**Searching crystals of three elements for a given longitudinal speed of sound**

I wanted to find, among 15 crystals of three elements, one with a longitudinal speed of sound of 4.625 km/s give or take 0.200 km/s. Each candidate was calculated in turn with PBEsol in VASP 6.6.1.

From earlier calculations I already had the volume per atom of each candidate:

| candidate | volume per atom (Å³) |
|---|---|
| In4N3Cl3 (Cm) | 20.6 |
| BaTiS3 (P4mm) | 21.7 |
| Sc4AlN5 (I4/mmm) | 10.7 |
| Zr3Si3N8 (R3) | 11.7 |
| Zn3SeS2 (Imm2) | 20.2 |
| KIrS2 (P-3m1) | 20.0 |
| VCoSi (half-Heusler) | 12.9 |
| TaV2B6 (R-3m) | 8.2 |
| NbAlIr2 (P4/mmm) | 14.5 |
| BaGeF6 (R-3m) | 13.7 |
| Ti3Al2W (P4/mmm) | 15.8 |
| ZnCdSe2 (P3m1) | 25.2 |
| NbGaN2 (P3m1) | 12.3 |
| SiGeSn6 (P-4m2) | 31.2 |
| Ga4In3P7 (R3m) | 22.3 |

Among crystals of three elements, a larger volume per atom has mostly gone with a lower longitudinal speed of sound in earlier results. I relied on that when picking candidates.

The first candidate is In4N3Cl3, and its longitudinal speed of sound comes out as 3.382 km/s.

That is too low. The next candidate has a smaller volume per atom. It is Ti3Al2W, at 15.8 Å³, and it gives 5.837 km/s.

Fitting a straight line to the last two results, the target should be at a volume per atom of roughly 18.2 Å³. The closest remaining candidate is KIrS2 (20.0 Å³), which gives 4.660 km/s.

So this is the crystal I was looking for.